# Search among crystals of three elements for a target shear modulus

This search goes through 13 crystals of three elements to find a shear modulus of 106.87 GPa within 7.00 GPa. The calculations use MACE-MPA-0 in MACE, one candidate at a time. For each candidate, the volume per atom has been calculated before. These values are summarised in the table that follows.

```
candidate  structure  volume per atom (Å³)
TiFeO3           R32                  11.0
Pt6SiGe2       P-62m                  15.4
Hf4CN          I-4m2                  15.9
WMo3N4         P-3m1                   9.9
ZrWSi           Ima2                  16.5
Hf3Ta5N8        Amm2                  11.0
Hf3Ti2C5        Immm                  11.7
TiNbSe4       Pmn2_1                  22.1
GaB2P3          Imm2                  14.0
Zr4NbN5       I4/mmm                  12.0
Ti3AuC         Pm-3m                  14.3
LaYSe3          P3m1                  28.9
Pd4Se5S3          R3                  19.4
```

The choice of candidates is guided by earlier results for crystals of three elements. In these, the shear modulus is mostly lower when the volume per atom is larger.

The search starts with Hf3Ta5N8, which gives 161.36 GPa. The result is above the target. A larger volume per atom is chosen next: Hf4CN, with 15.9 Å³, which gives 90.70 GPa. Drawing a straight line through the last two results gives a volume per atom near 14.8 Å³. Ti3AuC, with a volume per atom of 14.3 Å³, is the nearest candidate left and yields 73.23 GPa. The value for Ti3AuC went the wrong way. This shows that the volume per atom is not the only factor. Since the value is too low, Hf3Ti2C5 is taken next for its smaller volume per atom of 11.7 Å³. The result is 188.33 GPa. The last two results, joined by a straight line, point to a volume per atom of about 13.5 Å³. GaB2P3 is nearest among those left (14.0 Å³) and gives 55.00 GPa. From a straight line through the last two results, the target lies at a volume per atom of about 13.1 Å³. The next candidate is Zr4NbN5, with 12.0 Å³. Its result is 112.90 GPa. The result agrees with the target of 106.87 GPa within the tolerance. This crystal is the one looked for.